Among 9 crystals that contain gallium, the search is for a crystal with a band gap of 3.8 eV, allowing 0.1 eV. Each candidate's band gap is computed in turn with PBEsol in the unnamed plane-wave code.

The table below lists the candidates together with their volume per atom, as obtained in earlier calculations.

| candidate | volume per atom (Å³) |
|---|---|
| Sc3GaN4 (R-3m) | 10.700 |
| Ga2In2Sb3P (Cm) | 29.148 |
| SrHfGa2O6 (Imm2) | 11.151 |
| LaLuGa2O6 (I-42m) | 11.134 |
| NaMgGa8 (C2/m) | 19.324 |
| Ga2In4As3P3 (Cm) | 24.833 |
| AlGa2Co2 (P-3m1) | 13.239 |
| GdGa3O6 (C2/m) | 12.481 |
| Ga6In6Sb9AsP2 (P1) | 29.408 |

Among crystals that contain gallium, previous calculations indicate that a larger volume per atom usually goes with a smaller band gap. This trend informs which candidate to examine next.

1. The first calculation, for NaMgGa8, yields 0.0 eV.
2. The last result lies below the target, which points to a crystal with a smaller volume per atom. LaLuGa2O6, at 11.134 Å³, produces 3.8 eV.

This crystal is therefore the one sought, and the search ends here.